**Finding the strain along [110] under uniaxial stress that gives RbBiO3 (cubic perovskite) the wanted density**

I want to find the strain along [110] under uniaxial stress at which the density of RbBiO3 (cubic perovskite) reaches 7.33 g/cm³, within 0.01 g/cm³, using PBEsol calculations in Quantum ESPRESSO. I can only run the calculations at -2.4, -1.6, -0.8 and 0 %.

Starting at -2.4 %, I get 7.42 g/cm³. Result is too high. From physics, stretching a crystal usually lowers its density. Next I ran -1.6 %, and it gave 7.39 g/cm³. The last two runs, joined by a straight line, point to about 0.00 %. The closest I can take is 0 %, which gives 7.33 g/cm³. Close enough to 7.33 g/cm³. Search done.